Which share of Ge replaced by C brings the lattice parameter c of Si4Ge3Sn (P3m1) to 11.79 Å, within 0.05 Å? Calculations with PBE in CP2K can answer this. It should be said that the calculations are restricted to 0, 33.3, 66.7, 83.3 and 100 %.

At 33.3 %, the calculation gives 12.63 Å. Too high, but with only one run the direction is unknown. A run at 66.7 % gave 12.12 Å.

Linearly, the target would be reached at about 88 %. The nearest setting available is 83.3 %, and it yields 11.80 Å. With the result inside the tolerance, the search stops at this point.